We want the thickness of a film with (110) faces at which BP (zinc blende) has an ionisation energy of 5.68 eV, give or take 0.01 eV, and find it with r2SCAN+D3(BJ) in VASP. Structures were not relaxed in these runs but taken from a prior relaxation with PBEsol. We can run calculations at 6.4, 9.6, 12.8 and 16 Å and at no other settings.

The search begins with a run at 6.4 Å, giving 5.98 eV.
The first setting tried sits at the edge of the range, and the result was too high. Only settings on one side are left to try. 9.6 Å comes next and yields 5.78 eV.
The result moved towards the target without reaching it, so 12.8 Å, further along, is next. It yields 5.71 eV.
Right direction, not far enough: the next run goes on to 16 Å and gives 5.68 eV.
That is close enough to the target of 5.68 eV, and the search stops after four runs.